Finding the thickness of a film with (0001) faces at which TaSi2 (P6_222) reaches a set density of states near the Fermi level

Sought is the thickness of a film with (0001) faces that brings the density of states near the Fermi level of TaSi2 (P6_222) to 0.72 states/eV per atom, to within 0.01 states/eV per atom, as calculated with vdW-DF-cx in VASP. The crystal structures were relaxed beforehand with another method, PBEsol. The setting must be one of 6.6, 8.7, 10.9 and 13.1 Å, as no other runs are possible.

To begin, 8.7 Å is tried, giving 0.77 states/eV per atom.

One run cannot tell which way lowers the value, so the next is at 13.1 Å. It gives 0.64 states/eV per atom.

The target lies between the results at 8.7 Å and 13.1 Å, so 10.9 Å, between the two, comes next and gives 0.71 states/eV per atom.

That result is close enough to the target of 0.72 states/eV per atom, and the search stops after three runs.

The table below collects every run from the steps above, in the order they were carried out.

```json
[
  {"thickness (Å)": 8.7, "DOS within 0.2 eV of the Fermi level (states/eV per atom)": 0.77},
  {"thickness (Å)": 13.1, "DOS within 0.2 eV of the Fermi level (states/eV per atom)": 0.64},
  {"thickness (Å)": 10.9, "DOS within 0.2 eV of the Fermi level (states/eV per atom)": 0.71}
]
```